Using VASP 6.6.1 with PBE, we searched for the biaxial strain in the (11-20) plane that brought the mean nearest-neighbour distance of MgCdSn2O6 (R3) to 2.0981 Å, within a tolerance of 0.0008 Å. Only the settings -1.5, -0.75, 0, +0.75 and +1.5 % were available for the calculations.

A first calculation was performed at 0 % and yielded 2.0936 Å. The next step followed from the fact that stretching a crystal usually moves its atoms apart. Given that the value so far was too low, +1.5 % was evaluated and produced 2.0976 Å. The result was accordingly accepted as matching the target of 2.0981 Å, and the search was stopped.